# Target work function: candidates among films with (101) faces that contain silicon

Among 9 films with (101) faces that contain silicon, we look for a work function of 3.4 eV within 0.1 eV, calculating one candidate after another with PBEsol in GPAW 26.7.0. The table lists the mean nearest-neighbour distance for each candidate, taken from earlier calculations.

| candidate | crystal structure | film | mean nearest-neighbour distance (Å) |
|---|---|---|---|
| W3Si4Ge2(101) | – | 9 Å, Ge at the surface | 2.570 |
| Zr2Si(101) | I4/mcm | 10.3 Å | 2.713 |
| Re2Si(101) | I4/mmm | 11.1 Å | 2.511 |
| W3Si4As2(101) | – | 9 Å, As at the surface | 2.577 |
| LaMn2Si2(101) | I4/mmm | 7.4 Å | 2.442 |
| Ta2Si(101) | I4/mcm | 3.9 Å | 2.579 |
| CoPtSi4(101) | P4/mmm | 12.8 Å | 2.330 |
| WSi2(101) | I4/mmm | 11.9 Å | 2.561 |
| NiRuSi4(101) | P4/mmm | 9.5 Å | 2.333 |

Candidates are chosen using a trend seen in earlier results for films with (101) faces that contain silicon. Those with a larger mean nearest-neighbour distance mostly show a smaller work function.

First, W3Si4Ge2(101): the result is 4.9 eV. To bring the value down, the next candidate has a larger mean nearest-neighbour distance. This is Zr2Si(101) at 2.713 Å, giving 3.4 eV. The result is close enough to 3.4 eV, and this crystal completes the search.